We seek, among 12 films with (100) faces, a crystal whose electron affinity is 4.442 eV, to within 0.090 eV. Candidates are calculated one after another with PBE in the unnamed code. The band gap of each candidate has been calculated before. The table that follows reports these results.

```
candidate        crystal structure             film  band gap (eV)
GaIn4As5(100)                 Imm2            6.5 Å          0.539
HfO2(100)                 P4_2/nmc            5.4 Å          2.612
Sr2TiSnO6(100)                I4/m           11.3 Å          2.683
ZnSnN2(100)                 Pca2_1            5.9 Å          0.461
GaIn2As2N(100)                Imm2            7.8 Å          0.724
TiWO5(100)                  Pmn2_1            9.5 Å          1.241
ZnCu2PbS4(100)                 I-4            5.5 Å          0.653
BaZrO3(100)                 I4/mcm            6.0 Å          3.474
Cd5Se4S(100)                  Imm2            8.7 Å          1.410
HfTiO4(100)                   C2/m           15.4 Å          2.279
Pb6Te2SeS3(100)               C2/m           13.2 Å          0.956
Ge4Sn(100)                    C2/m  6.1 Å, H-capped          1.091
```

Among films with (100) faces, a larger band gap has in earlier results mostly gone together with a smaller electron affinity. The search draws on this tendency. Starting with ZnCu2PbS4(100), we obtain 4.316 eV. This is too low, so a crystal with a smaller band gap comes next. It is GaIn4As5(100), with a band gap of 0.539 eV, and it gives 4.389 eV. With this result the target is met within the tolerance. This crystal is the answer, and the search took two runs.